### Which strain along [001] under uniaxial stress brings Ti2NiIrSi2 (P2_1/m) to the desired uniaxial stress

Using PBE in the unnamed plane-wave code, I searched for the strain along [001] under uniaxial stress at which the uniaxial stress of Ti2NiIrSi2 (P2_1/m) equals 3.52 GPa, within a tolerance of 0.40 GPa. The calculations can only be carried out at -1.5, -0.75, +0.75 and +1.5 %, so the answer is limited to these settings.

I began at -0.75 %, which gave -1.80 GPa. With the result too low, I relied on the fact that more stretching needs more tensile stress. That points towards +0.75 %, which gave 1.73 GPa.

A linear estimate from the last two runs places the target at about +1.51 %. I ran the nearest available setting, +1.5 %, and obtained 3.40 GPa. With this result the target is met within the tolerance, after three runs.